# Finding the pressure that gives Rb3Na2Br5 (I4/mmm) a chosen density

The aim here is to find the pressure that gives Rb3Na2Br5 (I4/mmm) a density of 4.0 g/cm³, within 0.1 g/cm³. All runs use SevenNet-l3i5, in SevenNet. Runs are available only at 0, 2, 4, 6 and 8 GPa.

A first run is made at 0 GPa. The result is 3.1 g/cm³.

So far the value is too low. It is known that pressure raises the density. The search therefore moves to 4 GPa, which gives 3.7 g/cm³.

A straight line through the last two points crosses the target at about 6.0 GPa. The run at 6 GPa, the nearest setting, gives 4.0 g/cm³.

The result is close enough to the target. The search took three runs.